**Finding a crystal with a target volume per atom among crystals that contain oxygen**

Among 10 crystals that contain oxygen, we look for a volume per atom of 14.4 Å³ within 0.2 Å³, calculating one candidate after another with revPBE+D3 in VASP. The known mean atomic mass of all candidates is listed in the following table.

\begin{tabular}{lr}
\hline
candidate & mean atomic mass (u) \\
\hline
CdO (rock salt) & 64 \\
Al2O3 (R-3) & 20 \\
NiO (rock salt) & 37 \\
BiClO (P4/nmm) & 87 \\
Cu2O (Pn-3m) & 48 \\
MgO2 (Pa-3) & 19 \\
WO3 (P4/nmm) & 58 \\
TiO2 (C2/m) & 27 \\
SnO2 (rutile) & 50 \\
BaTiO3 (P4mm) & 47 \\
\hline
\end{tabular}

For crystals that contain oxygen, earlier results link a higher mean atomic mass to a larger volume per atom in most cases. Candidates are picked with this in mind.

We begin with Al2O3, which gives 9.0 Å³. Too low. The next choice is WO3, whose mean atomic mass of 58 u is higher, and its result is 14.3 Å³. With this, the crystal that was looked for is found.